This search covers 8 crystals of space group Immm that contain oxygen. The goal is a band gap of 0.854 eV, within 0.090 eV. Candidates are calculated one at a time with PBE in GPAW 26.7.0. For each candidate, the volume per atom is already known from previous calculations. The table collects them.

| candidate | volume per atom (Å³) |
|---|---|
| ZrSi2SnO8 | 10.39 |
| TiSi3O8 | 8.79 |
| TiSi2SnO8 | 9.82 |
| HfSi2SnO8 | 10.37 |
| Ge3PbO8 | 10.95 |
| ZrHf2Si4SnO16 | 10.44 |
| Ti3GeO8 | 10.48 |
| Na2CrO2 | 13.88 |

For crystals of space group Immm that contain oxygen, earlier results link two properties. A larger volume per atom mostly comes with a smaller band gap. We pick candidates with this in mind.

The first calculation is for Na2CrO2. It gives 0.000 eV. This is too low. So we pick a crystal with a smaller volume per atom: Ge3PbO8, with 10.95 Å³. It gives 0.156 eV. Too low. We move to a smaller volume per atom and choose TiSi2SnO8 (9.82 Å³). The result is 1.851 eV. By a straight line through the last two results, we need a volume per atom of about 10.48 Å³. Ti3GeO8 has 10.48 Å³, the nearest value left. Its result is 1.399 eV. The search ends here without a match. Based on the results so far and the rule that guided the search, the wanted crystal should have a volume per atom between 10.48 Å³ and 10.95 Å³. None of the untried candidates has a volume per atom in that range. The closest result was that of Ti3GeO8, with 1.399 eV. The search took four runs in total.